Goal: find the biaxial strain in its plane that gives As2Te3 (single layer) a film height of 6.04 Å, to within 0.02 Å. Method: r2SCAN in VASP. The setting is limited to a fixed set. It can take 0, +1.2, +2.4 and +4.8 %, and nothing in between.

Starting at +4.8 % gives 5.81 Å.
As the first run was made at an end of the range and fell short, there is just one direction left to explore. Trying +1.2 % gives 6.04 Å.
The tolerance is met, and no further run is needed.